Which strain along [0001] under uniaxial stress brings the effective hole mass of ScInCu2O4 (P-31m) to 2.68 mₑ, give or take 0.03 mₑ? The answer comes from PBE calculations in VASP. The data set covers -1.5, 0, +1.5 and +3 % and no intermediate settings.

First, at +3 %: 2.87 mₑ.

Starting from an end of the range produced a value that was too high, so all remaining candidates lie on one side. Next in line is +1.5 %, with a result of 2.70 mₑ. With the target of 2.68 mₑ met within the tolerance, the search ends.